A target electron affinity among films with (001) faces

This section searches 9 films with (001) faces for one with an electron affinity of 5.9 eV, to within 0.1 eV. Candidates are calculated one at a time with PBEsol in GPAW.

Earlier calculations provide the mean nearest-neighbour distance of each candidate, and the table below summarises them.

| candidate | crystal structure | film | mean nearest-neighbour distance (Å) |
|---|---|---|---|
| NaBr(001) | rock salt | 8.9 Å | 2.930 |
| NbSeBr(001) | F-43m | 10.3 Å | 2.571 |
| AlN(001) | rock salt | 10.1 Å | 2.017 |
| NaSi2(001) | P4_132 | 6.4 Å | 2.551 |
| K4NaCl5(001) | I4/m | 9.2 Å | 2.956 |
| GaAs(001) | Pa-3 | 10.4 Å | 2.421 |
| TiO2(001) | I4_1/amd | 9.6 Å | 1.931 |
| SnO2(001) | P4_2/mnm | 8.0 Å | 2.003 |
| SiGeO4(001) | P-42_1m | 5.6 Å | 1.702 |

For films with (001) faces, it is known from earlier results that the mean nearest-neighbour distance and the electron affinity mostly move in opposite directions: those with a larger mean nearest-neighbour distance tend to have a smaller electron affinity. This served as a guide in choosing. As a starting point, NaBr(001) is calculated, giving an electron affinity of 2.1 eV. This is too low, so a crystal with a smaller mean nearest-neighbour distance is tried next: SnO2(001), whose mean nearest-neighbour distance is 2.003 Å. It gives 5.9 eV. This crystal therefore meets the target of 5.9 eV, and no further candidates need to be examined.